Screening crystals that contain chromium for a specified density

Which of 12 crystals that contain chromium has a density of 1.53 g/cm³, within 0.30 g/cm³? The density is calculated with PBEsol in VASP 6.6.1, one candidate at a time. For all candidates the mean atomic mass is known and listed below.

| candidate | structure | mean atomic mass (u) |
|---|---|---|
| Li3CrS4 | P-43m | 25.13 |
| CrWCN | P3m1 | 65.46 |
| ZrCrO3 | Pnma | 38.24 |
| CrAlCo2 | Heusler | 49.21 |
| CrFeNi2 | Pmmm | 56.31 |
| Hf3Cr2Al3 | P6_3/mcm | 90.05 |
| HfCrC | Pnma | 80.83 |
| CrSeO6 | P4mm | 28.37 |
| TaNb4CrN6 | P3m1 | 57.38 |
| Ti2CrN3 | P-3m1 | 31.63 |
| Cr2Co2SiGe | P-6m2 | 53.76 |
| MnCr2Co | P3m1 | 54.47 |

For crystals that contain chromium, earlier results link a higher mean atomic mass to a higher density in most cases. The choice follows this rule.

For MnCr2Co, the first candidate, the density is 8.46 g/cm³.

Too high. Next is a crystal with a lower mean atomic mass: Li3CrS4, at 25.13 u. It gives 1.67 g/cm³.

That is close enough to the target, and this crystal is the one looked for.